The task in this entry is to find, among 8 crystals that contain carbon, one whose maximum zone-centre phonon frequency without LO shift is 805.6 cm⁻¹ within 10.0 cm⁻¹. Each candidate is calculated separately with GFN1-xTB in tblite.

I list the mean nearest-neighbour distance of each candidate as found in earlier calculations.

```
candidate	mean nearest-neighbour distance (Å)
Ge2C (P-3m1)	2.089
V4CN3 (Pm-3m)	2.035
NbSi4C5 (I-4m2)	1.941
SiC (P6_3/mmc)	1.834
Ge5C3 (Amm2)	2.029
Si5SnC4 (R3m)	1.924
HfSi5C6 (Pm)	1.937
Si5Ge4SnC2 (Cm)	2.156
```

I choose candidates with the help of earlier results for crystals that contain carbon: in these, the mean nearest-neighbour distance and the maximum zone-centre phonon frequency without LO shift mostly move in opposite directions, so a larger mean nearest-neighbour distance points to a lower maximum zone-centre phonon frequency without LO shift. A first calculation, for V4CN3, gives a maximum zone-centre phonon frequency without LO shift of 504.7 cm⁻¹. Too low. I therefore pick SiC, whose mean nearest-neighbour distance is smaller at 1.834 Å, and obtain 889.3 cm⁻¹. That is too high, so I turn to a crystal with a larger mean nearest-neighbour distance: Si5SnC4, whose mean nearest-neighbour distance is 1.924 Å. It gives 804.5 cm⁻¹. The search is complete after three runs, since this is the crystal sought.